The aim was to find which of 15 crystals that contain cadmium has a bulk modulus of 67 GPa, within 3 GPa. Candidates were calculated one after another using PBEsol in GPAW. Previous calculations give the mean nearest-neighbour distance of all candidates. They are summarised in the table that follows.

| candidate | structure | mean nearest-neighbour distance (Å) |
|---|---|---|
| Cd2SnS3 | P-3m1 | 2.734 |
| Zn2CdSeS2 | I-4m2 | 2.385 |
| MgCdGe2As4 | I-4 | 2.487 |
| LiCd2Pt | Heusler | 2.787 |
| ZnCd2Te2Se | P3m1 | 2.639 |
| ZnIn4CdO8 | F-43m | 2.123 |
| Cd3Hg3Se5S | P3m1 | 2.618 |
| Cd2SiGeP4 | I-4 | 2.338 |
| HgCdSe2 | P-4m2 | 2.639 |
| SrCaCd4P4 | C2/m | 2.679 |
| ZnCdHgSe3 | Imm2 | 2.547 |
| NaAlCd2Te4 | I-42m | 2.713 |
| MgZnCd2S4 | P3m1 | 2.426 |
| KCdP | P4/nmm | 2.907 |
| Li3Cd | Fm-3m | 2.851 |

Among crystals that contain cadmium, a larger mean nearest-neighbour distance mostly goes with a lower bulk modulus, according to earlier results. We use this to guide the search.

We started with Li3Cd, which gave 25 GPa.

To raise the result, the next candidate needed a smaller mean nearest-neighbour distance. ZnCdHgSe3, with 2.547 Å, gave 56 GPa.

A linear estimate from the last two results places the target near a mean nearest-neighbour distance of 2.439 Å. The closest remaining candidate is MgZnCd2S4 (2.426 Å), which gave 62 GPa.

A straight line through the last two results puts the target at a mean nearest-neighbour distance of about 2.325 Å. Of the remaining candidates, Cd2SiGeP4 comes nearest, at 2.338 Å, and it gave 79 GPa.

A linear estimate based on the last two results points to a mean nearest-neighbour distance of about 2.400 Å. The next candidate was therefore Zn2CdSeS2, at 2.385 Å, which gave 69 GPa.

It is therefore the crystal that was looked for. The search required five runs.